I wanted to find the biaxial strain in the (001) plane at which SrPSe3 (P2_1/c) has a volume per atom of 27.604 Å³, give or take 0.040 Å³, and used PBE in GPAW to get there. Runs are only possible at -1.5, -0.75, 0, +0.75 and +1.5 %, so I'll stick to those.

I started at 0 % and got 27.807 Å³.
The current value is too high. I went to -1.5 % because stretching a crystal usually gives it more volume, and that run returned 27.396 Å³.
Linearly, the last two runs point to about -0.74 %. I used -0.75 %, the nearest available setting, which comes out at 27.596 Å³.
This is close enough to 27.604 Å³, so no further runs were needed.